Target: an elastic constant C44 of 202.7 GPa, within 7.0 GPa, among 14 crystals of space group P3m1. Candidates are computed one by one using PBEsol in the unnamed plane-wave code.

The volume per atom of each candidate is known from earlier calculations and listed below.

| candidate | volume per atom (Å³) |
|---|---|
| Cd5HgSe3S3 | 26.481 |
| Si7SnC8 | 10.986 |
| NbVC | 12.250 |
| ZrNbSi | 18.840 |
| Ga2InAsN2 | 16.215 |
| AlNiRu | 12.603 |
| BeCd5Se3S3 | 24.479 |
| Zn3TeS2 | 21.965 |
| TaNb4CN4 | 10.761 |
| TiTa3Al2C2 | 13.963 |
| Ga6As5P | 22.196 |
| SiPbC2 | 14.001 |
| NbVBC | 10.280 |
| HfMo2SiC4 | 12.717 |

For crystals of space group P3m1, earlier results mostly pair a larger volume per atom with a lower elastic constant C44, and this guides the search. The search begins with AlNiRu, at 82.2 GPa. Below the target, hence NbVBC next, whose volume per atom of 10.280 Å³ is smaller. Result: 226.2 GPa. A straight line through the last two results puts the target at a volume per atom of about 10.659 Å³. Closest among those left is TaNb4CN4 (10.761 Å³), which gives 198.9 GPa. The target, 202.7 GPa, is met within tolerance, so the search ends with this crystal after three runs.